We want the minimum optical phonon frequency of Li2S (antifluorite) to come to 363.43 cm⁻¹, within 10.00 cm⁻¹, by changing the pressure. Calculations with PBEsol in Quantum ESPRESSO show when it does. Only the settings 0, 5, 10, 15 and 20 GPa are available for runs.

Start with 0 GPa: the result is 335.00 cm⁻¹.

The first result, taken at an end of the range, was too low. That leaves settings on one side only, so we go on with 10 GPa, which yields 443.53 cm⁻¹.

The results at 0 GPa and 10 GPa bracket the target. A run at 5 GPa, between the two, gives 395.97 cm⁻¹.

Neither 0 GPa nor 5 GPa lands within the tolerance, although their results lie on either side of 363.43 cm⁻¹. Of the two, 0 GPa comes closest, with 335.00 cm⁻¹. Linear interpolation suggests the target would be met at about 2.3 GPa.

The table below lists all runs described above, in the order in which they were made.

```
pressure (GPa)  min. optical phonon at Γ (cm⁻¹)
0                                        335.00
10                                       443.53
5                                        395.97
```